Selecting from films with (11-20) faces by ionisation energy

Search over 16 films with (11-20) faces for an ionisation energy of 4.1 eV, within 0.1 eV. One r2SCAN calculation per candidate, run in the unnamed code.

Earlier calculations give the band gap of each candidate:

| candidate | crystal structure | film | band gap (eV) |
|---|---|---|---|
| LaAlO3(11-20) | R-3c | 5.4 Å | 4.2 |
| Hf2CN4(11-20) | P-3m1 | 8.8 Å | 2.3 |
| In2CS(11-20) | R3m | 7.7 Å | 0.8 |
| K2PtC2(11-20) | P-3m1 | 5.1 Å | 0.8 |
| MgS2(11-20) | R-3m | 10.0 Å | 1.4 |
| Li2HCl(11-20) | R-3m | 15.0 Å | 4.3 |
| PbTe(11-20) | NiAs type | 9.0 Å | 0.9 |
| Zn2Cd2HgS5(11-20) | R3m | 6.0 Å | 2.2 |
| Si3Sn(11-20) | P3m1 | 6.0 Å, H-capped | 2.3 |
| YAl6In2N9(11-20) | – | 10 Å, Y at the surface | 1.9 |
| GaIn4P5(11-20) | R3m | 6.1 Å | 0.9 |
| ZnCdTe2(11-20) | P3m1 | 11.0 Å | 2.1 |
| Zn5Te4Se(11-20) | R3m | 6.4 Å | 2.0 |
| AlGaIn3Sb5(11-20) | R3m | 9.0 Å | 1.0 |
| KHgAs(11-20) | P6_3/mmc | 6.8 Å | 0.4 |
| Al4PN3(11-20) | P3m1 | 4.9 Å | 1.9 |

The choice of candidates follows a trend seen earlier for films with (11-20) faces. Those with a larger band gap mostly have a higher ionisation energy.

Run 1, GaIn4P5(11-20): 5.5 eV. To bring the value down, In2CS(11-20) is chosen for its smaller band gap (0.8 eV). Result: 5.0 eV. Too high. KHgAs(11-20), whose band gap is 0.4 eV, is smaller in band gap and gives 4.0 eV. That is within the tolerance around the target of 4.1 eV, so this crystal is the answer. The search took three runs.